**Finding the pressure that gives Cs2Pb2I3Cl3 (P-4m2) the wanted density**

The task is to find out at which pressure the density of Cs2Pb2I3Cl3 (P-4m2) equals 4.817 g/cm³, within 0.050 g/cm³, using calculations with r2SCAN+rVV10 in the unnamed code. The available settings are 0, 1.5, 3 and 6 GPa, and runs can only be done at these values.

Our first run is at 0 GPa. It gives 4.501 g/cm³. The current result is too low. We can use what we know, namely that pressure raises the density, to pick 3 GPa as the next setting. It gives 5.031 g/cm³. A straight line through the last two runs reaches the target at about 1.8 GPa. The nearest setting available is 1.5 GPa, and it gives 4.792 g/cm³. We have hit the target of 4.817 g/cm³ closely enough, so no more runs are needed. In total the search took three runs.